The share of Cs replaced by Na that brings CsF (rock salt) to the wanted volume per atom

The task is to find the share of Cs replaced by Na at which CsF (rock salt) has a volume per atom of 26.2 Å³, within 0.7 Å³. I use PBEsol calculations in VASP for it. The available runs cover 0, 25, 50, 75 and 100 %, with nothing in between.

Starting at 50 %, I get a value of 21.6 Å³. The value is too low. With only one run I cannot tell the direction, so I try 25 % next and get 24.3 Å³. Going by a straight line through the last two points, the target lies at about 7 %. So I take 0 %, the nearest setting, which gives 26.4 Å³. This lies within the tolerance, so I stop the search.